The task is to find the strain along [0001] under uniaxial stress that brings the minimum direct gap of Li4TaNb2BiO12 (R3) to 1.969 eV. A deviation of up to 0.010 eV is accepted. We use PBEsol in the unnamed plane-wave code. The available settings are -3, -1.5, 0, +1.5 and +3 %. No others can be used.

We start at 0 %. The result is 2.109 eV. This lies above the target. To learn which way to go, a second run follows at -3 %. It yields 2.213 eV. A linear estimate from the last two runs points to about +4.0 %. We run the closest setting, +3 %, and get 1.962 eV. This matches the target within the tolerance, so the search ends after three runs.